## Biaxial strain in the (0001) plane as a means of setting the mean nearest-neighbour distance of Si2Ge3C (P3m1)

Calculations with MACE-MPA-0, run in MACE 0.3.16, are used to locate the biaxial strain in the (0001) plane at which the mean nearest-neighbour distance of Si2Ge3C (P3m1) comes to 2.1829 Å, with a tolerance of 0.0005 Å. Calculations are available at -1.5, -1, -0.5 and 0 % and at no other settings.

We begin at 0 %, where the calculation yields 2.1893 Å. So far the result is too high. It is known that stretching a crystal usually moves its atoms apart, and this points the search toward -0.5 %. The value there is 2.1860 Å. A linear estimate from the last two results puts the target near -0.97 %. The closest setting that can be used is -1 %, where the result is 2.1827 Å. Since this falls within the tolerance, the search is complete.

All runs described above are collected in the following table, in the order in which they were carried out.

| strain (%) | mean nearest-neighbour distance (Å) |
|---|---|
| 0 | 2.1893 |
| -0.5 | 2.1860 |
| -1 | 2.1827 |